Which of 9 crystals of space group P3m1 that contain ruthenium has a density of states near the Fermi level of 1.11 states/eV per atom, within 0.03 states/eV per atom? To find out, we run PBE calculations in CP2K, one candidate per run.

Earlier calculations have the mean nearest-neighbour distance for all the candidates, listed below.

| candidate | mean nearest-neighbour distance (Å) |
|---|---|
| CoNiRuSi6 | 2.3370 |
| AlRu | 2.5926 |
| TaRuW | 2.7419 |
| Al6CoNiRu | 2.4564 |
| CoNiRuGe6 | 2.4804 |
| RuWN2 | 2.0264 |
| NiIrRu2 | 2.6009 |
| NiRhRu2 | 2.5930 |
| NiCuRu2 | 2.5624 |

Here is what guides the choice: among crystals of space group P3m1 that contain ruthenium, a larger mean nearest-neighbour distance mostly goes with a higher density of states near the Fermi level, going by earlier results.

1. The search opens with NiRhRu2, with a density of states near the Fermi level of 1.26 states/eV per atom.
2. That is too high, so a crystal with a smaller mean nearest-neighbour distance comes next: CoNiRuGe6, with a mean nearest-neighbour distance of 2.4804 Å. It gives 0.49 states/eV per atom.
3. If the change between the last two results were linear, the target would sit at a mean nearest-neighbour distance of about 2.5711 Å. Among those left, NiCuRu2 is closest at 2.5624 Å. It gives 1.12 states/eV per atom.

That matches 1.11 states/eV per atom, so the search ends here after three runs.